Using PBE in Quantum ESPRESSO 7.5, we search for the share of Co replaced by Rh that brings the lattice parameter b of Co3Ir (Pmm2) to 4.3170 Å, accepting any result within 0.0100 Å. Only the settings 0, 33.3, 66.7 and 100 % are available for runs.

The first run, at 0 %, gives 4.1341 Å.
The first run already used the setting at the end of the range, and its value came out too low. Only settings on one side remain, so the next run used 66.7 %, which gave 4.3185 Å.
That meets the target of 4.3170 Å within the tolerance, which ends the search after two runs.
Interpolated between the calculated points, the value 4.3170 Å is reached at roughly 66.2 %.